**Screening crystals of space group I-42m by mean nearest-neighbour distance**

The task: find one of 8 crystals of space group I-42m whose mean nearest-neighbour distance is 2.6704 Å, within 0.0200 Å. We calculate candidates one by one with PET-MAD-S 1.6 in UPET 0.3.1. We already know the mean atomic mass for each candidate:

```json
[
  {"candidate": "MgZn3Te4", "mean atomic mass (u)": 91.4},
  {"candidate": "Si7Ge", "mean atomic mass (u)": 33.7},
  {"candidate": "Si7Sn", "mean atomic mass (u)": 39.4},
  {"candidate": "BeAg2PbS4", "mean atomic mass (u)": 70.0},
  {"candidate": "Si7Pb", "mean atomic mass (u)": 50.5},
  {"candidate": "Zr3SnO8", "mean atomic mass (u)": 43.4},
  {"candidate": "AlGaBi2Sb4", "mean atomic mass (u)": 125.2},
  {"candidate": "Ca2InAgSe4", "mean atomic mass (u)": 77.3}
]
```

For crystals of space group I-42m, earlier results link the two properties: when the mean atomic mass is higher, the mean nearest-neighbour distance is mostly larger. We choose candidates with this in mind. The search begins with BeAg2PbS4, at a mean nearest-neighbour distance of 2.2835 Å. We need a higher value, so we move to a higher mean atomic mass. AlGaBi2Sb4 has 125.2 u and gives 2.7795 Å. We need a lower value, so we move to a lower mean atomic mass. MgZn3Te4 has 91.4 u and gives 2.6654 Å. This crystal fits the target of 2.6704 Å. We end the search here.